## Adjustment of pressure to obtain a prescribed density for AuBi3 (P4/mmm)

The target is a density of 11.561 g/cm³ for AuBi3 (P4/mmm), with an accepted deviation of 0.040 g/cm³. The required pressure is found from a series of PBEsol calculations in VASP. No setting other than 0, 1, 2, 3 and 4 GPa can be used in a run.

The first run is made at 0 GPa and gives 11.354 g/cm³.

The value obtained so far is too low. Since pressure raises the density, the next run is made with 2 GPa, which gives 11.735 g/cm³.

From a linear estimate based on the last two results, the target is expected near 1.1 GPa. The closest setting that can be used is 1 GPa, where 11.551 g/cm³ is obtained.

This is within the tolerance around the target of 11.561 g/cm³, and the search is ended after three runs.